I ask at which strain along [0001] under uniaxial stress the minimum direct gap of K4TaSbO6 (P3) reaches 3.04 eV, within 0.01 eV, and answer it with LDA calculations in GPAW. Before these calculations I relaxed the crystal structures with a different method, PBE. Only the settings -4.5, -3, -1.5 and 0 % are open to calculation.

A first calculation at 0 % yields 2.98 eV. I began at an extreme setting, and the value came out too low. That leaves the settings on a single side, and of these I take -3 % next. The result is 3.09 eV. The linear estimate through the last two points is -1.6 %. Taking the nearest available setting, -1.5 %, I obtain 3.04 eV. This is within the tolerance, so I stop here.